Searching crystals of space group Imm2 for a target Fermi velocity

This search goes through 10 crystals of space group Imm2 one at a time, calculating the Fermi velocity with r2SCAN in the unnamed code, until one reaches 4.3 ×10⁵ m/s within 0.1 ×10⁵ m/s.

Earlier calculations give the volume per atom of each candidate:

```
candidate  volume per atom (Å³)
WMoN2                      10.1
TaWN2                      10.5
Nb2AsP                     16.8
AlCuAg                     14.3
NbWC2                      11.0
VWN2                        9.4
TiNbMo2                    16.3
TaWC2                      10.9
HfTi3                      18.6
TaMoN2                     10.4
```

The choice is guided by earlier results for crystals of space group Imm2: in these, a larger volume per atom usually comes with a lower Fermi velocity.

First up is AlCuAg: its Fermi velocity comes out at 11.6 ×10⁵ m/s. The result is above the target, so we moved to HfTi3, whose volume per atom is larger at 18.6 Å³. It gives 3.1 ×10⁵ m/s. Since the value falls short, we chose Nb2AsP, with a smaller volume per atom of 16.8 Å³, and obtained 3.3 ×10⁵ m/s. The result is below the target, so we moved to TiNbMo2, whose volume per atom is smaller at 16.3 Å³. It gives 4.3 ×10⁵ m/s. This crystal matches the target of 4.3 ×10⁵ m/s, and the search stops.